The task is to find the share of In replaced by Ga at which In4Te2SeS (single layer) has a lattice parameter a of 4.181 Å. A deviation of 0.010 Å is allowed. Each run is a calculation with PBE, done in GPAW. A calculation is possible at 0, 25, 50, 75 and 100 %, but at no other setting.

The first run is at 50 %. It gives 4.057 Å. Too low. With one point we cannot tell which way to move. So we try 75 %. The result is 3.993 Å.

The last two runs define a straight line. On it, the target lies at roughly 2 %. The closest setting we can use is 0 %, which gives 4.184 Å. The result lies within the tolerance. We are done after three runs.